Crystals of space group P2_1/m selected by their band gap

The aim is to find, among 11 crystals of space group P2_1/m, a crystal with a band gap of 0.681 eV, allowing 0.060 eV. Calculations with rev-vdW-DF2 in Quantum ESPRESSO are done for one candidate after another.

Each candidate's mean atomic mass, known beforehand, appears in the table below.

| candidate | mean atomic mass (u) |
|---|---|
| Pb3SeO6 | 79.7 |
| MoSe2 | 84.6 |
| WMoTe3Se | 123.6 |
| GeSnO2 | 55.8 |
| ZnSnO2 | 54.0 |
| HfPtSe4 | 114.9 |
| Tl4O3 | 123.6 |
| Mo2SeS3 | 61.2 |
| SnPb2O3 | 96.9 |
| Pb3TeO6 | 84.5 |
| Pb3SO6 | 75.0 |

Earlier results for crystals of space group P2_1/m show that those with a higher mean atomic mass mostly have a smaller band gap. This trend guides the choice among the candidates. The search starts with Pb3SeO6, whose band gap is found to be 2.136 eV. This is too high, so a crystal with a higher mean atomic mass is chosen next: WMoTe3Se, with a mean atomic mass of 123.6 u. It gives 0.658 eV. The value for WMoTe3Se, 0.658 eV, lies close enough to 0.681 eV, which concludes the search after two runs.